Calculations with PBE in Quantum ESPRESSO 7.5 are made for one candidate after another, to find which of 14 crystals of space group R3m has a minimum direct gap of 1.494 eV within 0.080 eV. The crystal structures had been relaxed beforehand with a different method, PBE+D3(BJ). For all candidates the mean atomic mass is known in advance, as listed here.

| candidate | mean atomic mass (u) |
|---|---|
| InSe | 97 |
| Al2SeS | 41 |
| InTe | 121 |
| SbAsTe2Se | 106 |
| LaYGeI2 | 111 |
| BiSbTeSe2 | 123 |
| MoS2 | 53 |
| WS2 | 83 |
| TaBiC2 | 103 |
| AlBiO3 | 57 |
| YBiTe3 | 136 |
| VBiC2 | 71 |
| ScSbTe2Se | 100 |
| MoSe2 | 85 |

Earlier results for crystals of space group R3m show that those with a higher mean atomic mass mostly have a smaller minimum direct gap. This guides the choice of candidates.

Starting with BiSbTeSe2, the result is 0.342 eV. The value lies below the target. The next candidate has a lower mean atomic mass: MoSe2, at 85 u, which gives 1.543 eV. This lies within the tolerance of the target, and the crystal is the one looked for. The search ends after two runs.